Search over 13 crystals that contain silicon for a formation energy of -0.5611 eV/atom, within 0.1000 eV/atom. One PBEsol calculation per candidate, run in VASP 6.6.1. From earlier calculations, the volume per atom of each candidate is known:

```
candidate            volume per atom (Å³)
ZnCdSi2Se6 (R3)                      21.6
NbSiP (P4/nmm)                       14.8
HfSiGe2O8 (P3m1)                     21.9
SiSb (rock salt)                     21.8
W2SiGeO8 (Cmm2)                       9.8
VInSi2O8 (I-4m2)                     10.2
Si2Ge3Sn (P3m1)                      23.6
Si5Ge3C2 (I-4m2)                     16.1
SiGe5 (Imm2)                         22.2
Ti2Ni2SiGe (Pmn2_1)                  13.2
HfNiIrSi2 (Cccm)                     14.2
CaMgSi (P-6m2)                       22.8
Si5GeSn2 (Amm2)                      23.6
```

For crystals that contain silicon, earlier results link volume per atom and formation energy: where the volume per atom is larger, the formation energy is mostly higher as well. This sets the order of the search.

Si5Ge3C2 is calculated first and gives 0.2440 eV/atom.

To bring the value down, VInSi2O8 is chosen for its smaller volume per atom (10.2 Å³). Result: -2.2523 eV/atom.

A straight line through the last two results puts the target at a volume per atom of about 14.2 Å³. Nearest remaining: HfNiIrSi2 (14.2 Å³), which gives -0.8500 eV/atom.

From the last two results on a straight line, the target lies at about 15.0 Å³ in volume per atom. The run on NbSiP (14.8 Å³) gives -0.7812 eV/atom.

Outcome of the search: no match. By the guiding rule and the data, the wanted volume per atom lies between 14.8 Å³ and 16.1 Å³, and no untried candidate has a value between these two. Runs made: four runs. Closest value: -0.7812 eV/atom, for NbSiP.